Goal: a volume per atom of 10.8 Å³ for Pt (fcc), within 0.2 Å³, by varying the share of Pt replaced by Ni. All runs use MACE-MPA-0 in MACE. Runs are possible only at 0, 25, 50, 75 and 100 %.

A first run at 50 % yields 13.4 Å³. This is too high, and one run does not show which way to go, so a second run is made at 0 %. It gives 15.7 Å³. The direction was wrong. A run at 75 %, on the other side, gives 12.2 Å³. The last step moved toward the target without reaching it. At 100 %, further on, the result is 10.9 Å³. The result lies within the tolerance of the target, and the search stops after four runs.